# Finding the thickness of a film with (11-20) faces that gives Cd2PI (P3m1) a chosen electron affinity

For Cd2PI (P3m1), which thickness of a film with (11-20) faces gives an electron affinity of 3.798 eV? Within 0.030 eV is close enough. Calculations with revTPSS in VASP will tell. The calculations used structures already relaxed with a different method, PBEsol. Bear in mind that the runs are limited to 4.3, 6.5, 8.7 and 10.9 Å.

To begin, we take 4.3 Å. This yields 3.192 eV. Starting at an extreme setting gave a value that was too low. Only one direction is now open. The next run uses 6.5 Å and returns 3.612 eV. The change was in the right direction but too small. At 8.7 Å, further along, we get 3.712 eV. Right direction, too small a step. The next run is at 10.9 Å, further on, and gives 3.779 eV. The result falls within the tolerance. No further runs are needed.